The question was at which pressure the volume per atom of Al3InAs2P2 (R3m) reaches 21.999 Å³, to within 0.060 Å³. I've tried to answer it with GFN1-xTB calculations in tblite. Bear in mind that the only settings available for runs are 0, 1, 2 and 4 GPa.

Starting at 0 GPa, I obtained 22.632 Å³.

So far the value had come out too high. As pressure lowers the volume per atom, the sensible next step was 2 GPa, and that run gave 22.006 Å³.

That falls within the tolerance, so no further runs were needed.